The task is to find which of 13 crystals that contain zinc has a band gap of 1.59 eV, within 0.10 eV. For this, the band gap of one candidate after another is calculated with PBE, using CP2K. Before these calculations, the crystal structures had been relaxed with PBEsol. For all candidates, the mean atomic mass is known in advance. It is given in the table below.

| candidate | structure | mean atomic mass (u) |
|---|---|---|
| MgZnGeO4 | Imma | 32.33 |
| Zn4Ni3Ag | Cmmm | 68.18 |
| Zn3Cd2Te2S3 | R3m | 77.23 |
| ZnSn4O5 | R-3m | 62.02 |
| LaZnNi2 | P6_3/mmc | 80.42 |
| ZrHfZn | I4mm | 111.70 |
| Mg6ZnO7 | R-3m | 23.09 |
| Zn5CdSe3S3 | Cm | 64.37 |
| Zn5Te2S3 | C2 | 67.83 |
| Zn2SeS | P-4m2 | 60.45 |
| Mg3ZnO4 | C2/m | 25.29 |
| MnZn4Ni3 | P4/mmm | 61.57 |
| ZnCdW2O8 | P2 | 56.12 |

In earlier results for crystals that contain zinc, crystals with a higher mean atomic mass mostly showed a smaller band gap. Candidates are therefore picked with this trend in mind.

A value of 0.00 eV is obtained for Zn3Cd2Te2S3, the first candidate. This result is too low, so a crystal with a lower mean atomic mass is chosen next: ZnCdW2O8, whose mean atomic mass is 56.12 u. It gives 2.97 eV. By a linear estimate through the last two points, a mean atomic mass of about 65.93 u would be needed. Of the candidates not yet calculated, Zn5CdSe3S3 comes nearest, at 64.37 u, and its result is 1.46 eV. A linear estimate from the last two results gives a mean atomic mass of about 63.66 u for the target. Among those left, ZnSn4O5 is nearest with 62.02 u. It gives 0.00 eV. The result for ZnSn4O5 has moved away from the target, against the rule of thumb. So mean atomic mass is not all that counts, and the search is continued. A lower mean atomic mass should bring the value up, so Zn2SeS is chosen, with 60.45 u. Its result is 1.65 eV. This crystal is therefore the one that was looked for, and the search is complete.